At which biaxial strain in the (001) plane does the density of Mo2Te3Se (Pm) come to 7.46 g/cm³, within 0.01 g/cm³? This is determined with r2SCAN+D3(BJ) in VASP. Runs exist for -1, 0, +1 and +2 % and for no other setting.

A first run at 0 % gives 7.41 g/cm³. As stretching a crystal usually lowers its density and the result so far is too low, the search moves to -1 %, giving 7.46 g/cm³. This lies within tolerance, so the search stops after two runs.